# Thickness of a film with (110) faces as a handle on the minimum direct gap of ZnSe (zinc blende)

Which thickness of a film with (110) faces gives ZnSe (zinc blende) a minimum direct gap of 1.85 eV, within 0.01 eV? Calculations with PBE in Quantum ESPRESSO will tell us. Our options for the calculation are 6.1, 8.1, 10.1 and 12.2 Å. Any answer has to be one of these.

First we try 12.2 Å, which gives 1.64 eV. Because the first run used an extreme setting and undershot, every remaining candidate lies on the same side. Next up is 10.1 Å, and it comes out at 1.71 eV. That went the right way but not far enough, so we go on to 8.1 Å, which gives 1.84 eV. Close enough to 1.85 eV, and the search ends after three runs.